We want to find the share of Se replaced by I at which the distance to the site's neighbours of BeSe (zinc blende) reaches 2.53 Å, within 0.01 Å. We answer this with calculations using HSE06 in VASP 6.6.1. Only the following settings are possible for the runs: 0, 3.7, 6.25 and 12.5 %.

We start at 0 %. The result is 2.23 Å. The search started at one end of the range, and the result was too low. That leaves only the settings on one side. I chose 6.25 % for the next run. The result was 2.53 Å. This is within the tolerance, and the search is finished.